# Adjusting biaxial strain in the (100) plane to reach a target volume per atom in KLaHfTiO6 (Pmm2)

For KLaHfTiO6 (Pmm2), the biaxial strain in the (100) plane is varied until the volume per atom comes to 13.123 Å³ within 0.030 Å³, with each run calculated by MACE-MPA-0 in MACE. Runs are possible only at the following settings: -1.2, 0, +1.2 and +2.4 %.

At 0 %, the first result is 13.325 Å³. The value so far is too high. Because stretching a crystal usually gives it more volume, the next run uses -1.2 %, which gives 13.106 Å³. With this result inside the tolerance, no further runs are needed.